For Ni3Sn4 (C2/m), the strain along [010] under uniaxial stress is sought at which the uniaxial stress equals −1.02 GPa within a tolerance of 0.10 GPa. The uniaxial stress is calculated with PET-MAD-S 1.6 using UPET 0.3.1. Calculations are available only at -1, -0.5, +0.5 and +1 %.

Starting at −0.5 %, the calculation gives −0.55 GPa.

So far the result is too high. It is known that more stretching needs more tensile stress. The search therefore moves to −1 %, and the result there is −1.08 GPa. The result meets the target of −1.02 GPa within the tolerance, so the search stops after two runs.